## The mean nearest-neighbour distance of Al2Ga2InSb5 (Cm) as a function of the share of Sb replaced by As

Using VASP with PBE, we search for the share of Sb replaced by As at which the mean nearest-neighbour distance of Al2Ga2InSb5 (Cm) comes to 2.5232 Å within 0.0080 Å. The calculations are limited to a fixed set of settings, namely 0, 20, 60, 80 and 100 %.

The first run, at 60 %, gives 2.5434 Å.
The result lies above the target. To learn which way to go, we add a run at 100 %, which gives 2.4988 Å.
A straight line through the last two runs reaches the target at about 78 %. The nearest available setting is 80 %, which gives 2.5191 Å.
This meets the tolerance, and the search ends here, having taken three runs in total.